**Finding the biaxial strain in the (0001) plane that gives YScB2O6 (R-3) a chosen volume per atom**

The question is which biaxial strain in the (0001) plane gives YScB2O6 (R-3) a volume per atom of 11.109 Å³, with a tolerance of 0.010 Å³. Runs with r2SCAN in VASP 6.6.1 settle it. We can run the calculation only at 0, +1, +2 and +3 %.

We begin at 0 % and obtain 10.927 Å³. The value so far is too low. Since stretching a crystal usually gives it more volume, the next run moves to +1 %, which gives 11.015 Å³.

A linear estimate from the last two runs places the target near +2.1 %. We run at +2 %, the closest available setting, and obtain 11.104 Å³. This lies within the tolerance, and the search ends after three runs.